Finding a crystal with a given formation energy among crystals of space group Fmmm

The task is to find which of 10 crystals of space group Fmmm has a formation energy of -0.5116 eV/atom, give or take 0.0800 eV/atom. Each candidate is calculated in turn with SevenNet-0, using SevenNet. Each candidate comes with a known mean atomic mass, as listed here.

```json
[
  {"candidate": "NbW2", "mean atomic mass (u)": 153.53},
  {"candidate": "SnSiO4", "mean atomic mass (u)": 35.13},
  {"candidate": "Cs2Pd3Se4", "mean atomic mass (u)": 100.11},
  {"candidate": "W5Mo2", "mean atomic mass (u)": 158.73},
  {"candidate": "Ta2Mo", "mean atomic mass (u)": 152.62},
  {"candidate": "W2MoSi6", "mean atomic mass (u)": 70.24},
  {"candidate": "GaTlTeS", "mean atomic mass (u)": 108.44},
  {"candidate": "FeMo2", "mean atomic mass (u)": 82.58},
  {"candidate": "ReWB", "mean atomic mass (u)": 126.95},
  {"candidate": "TiSiO4", "mean atomic mass (u)": 23.32}
]
```

The choice of candidates is guided by what earlier results show for crystals of space group Fmmm: a higher mean atomic mass usually comes with a higher formation energy. We start with W5Mo2. Its formation energy is -0.0134 eV/atom. The result is above the target. Turning to a crystal with a lower mean atomic mass, we pick ReWB (126.95 u) and get -0.3070 eV/atom. A straight line through the last two results puts the target at a mean atomic mass of about 104.80 u. Of the candidates left, GaTlTeS comes nearest (108.44 u), and it gives -0.0256 eV/atom. With GaTlTeS, the value went the wrong way despite the rule of thumb. Clearly the mean atomic mass is not the only factor, and the search continues. To bring the value down toward the target, we take W2MoSi6, with a lower mean atomic mass of 70.24 u. Its result is -0.4661 eV/atom. That result lies within the tolerance, which makes this crystal the one being sought. The search ends after four runs.